We want the share of Sr replaced by Ca at which SrSe (rock salt) has a band gap of 2.03 eV, within 0.01 eV. The calculations for this are done with PBEsol in Quantum ESPRESSO. The available settings are 0, 25, 75 and 100 %, and runs can only be done at these values.

We start at 75 % and get 1.91 eV. This value is below the target. With only one run, we cannot yet tell which direction helps, so we try 25 % next and get 2.00 eV. A linear estimate based on the last two runs points to about 8 %. At 0 %, the nearest available setting, the result is 2.04 eV. This falls within the tolerance, so the search is finished.